Minimum direct gap across crystals that contain indium and the search for a target value

We want to find, among 12 crystals that contain indium, one with a minimum direct gap of 1.80 eV, give or take 0.10 eV. I calculate the minimum direct gap with mBJ in VASP for one candidate after the other. These values were computed on structures that had already been relaxed with r2SCAN.

The table below gives the known mean atomic mass of each candidate.

```
candidate,mean atomic mass (u)
In2O3 (Pbcn),55.53
In2TeSe (Fmmm),109.05
Sc2In2BN5 (R3m),40.04
GaInAs2 (Aem2),83.60
GaInS2 (I222),62.17
GaInSe2 (I4/mcm),85.62
Sc3InN4 (P2_1/m),38.21
Ga2InN3 (Imm2),49.38
CaAlInTe2S2 (C2),71.60
InAsS4 (I-4),53.00
InN (wurtzite),64.41
AlGa2InO6 (Cm),37.72
```

Earlier results for crystals that contain indium show that those with a higher mean atomic mass mostly have a smaller minimum direct gap, so I used that to guide the choice. The first calculation, for InN, gave 0.82 eV. The value is too low, so the next choice was Ga2InN3, whose mean atomic mass is lower at 49.38 u. It came out at 1.78 eV. That matches the target of 1.80 eV within the tolerance, so this is the crystal I was looking for. It took two runs to find it.